Among 17 crystals of the Cu3Au type, the task is to identify a crystal whose maximum zone-centre phonon frequency without LO shift equals 124.23 cm⁻¹ within 9.00 cm⁻¹. Each candidate in turn is calculated with PBE in VASP.

The following table collects the mean nearest-neighbour distance of every candidate, taken from earlier calculations.

| candidate | mean nearest-neighbour distance (Å) |
|---|---|
| LiAl3 | 2.8459 |
| Ce3Sn | 3.3942 |
| CrAl3 | 2.7571 |
| Cu3Au | 2.6738 |
| LuGa3 | 2.9835 |
| Ag3Pd | 2.8917 |
| Rh3Ge | 2.7189 |
| Au3Pd | 2.8998 |
| ScAl3 | 2.9034 |
| Al3Co | 2.6827 |
| Zr3Hf | 3.1922 |
| Fe3Ge | 2.5720 |
| Ni3Pt | 2.5843 |
| TaCo3 | 2.5696 |
| AgSn3 | 3.3021 |
| Cu3Pd | 2.6314 |
| NiPd3 | 2.7267 |

Among crystals of the Cu3Au type, earlier results show that those with a larger mean nearest-neighbour distance mostly have a lower maximum zone-centre phonon frequency without LO shift. This trend guided the choice of candidates.

Starting with Rh3Ge, the calculated maximum zone-centre phonon frequency without LO shift is 222.40 cm⁻¹.

With the result too high, ScAl3 is chosen next for its larger mean nearest-neighbour distance of 2.9034 Å. It gives 328.54 cm⁻¹.

With ScAl3, the result moved in the direction opposite to the one suggested by the mean nearest-neighbour distance. The rule of thumb is thus only approximate, and the search proceeds. Since the result lies above the target, the next candidate should have a larger mean nearest-neighbour distance. This is Ce3Sn, with 3.3942 Å, and its calculation gives 125.73 cm⁻¹.

Since this lies within the tolerance, the crystal in question is the one sought, and the search stops after three runs.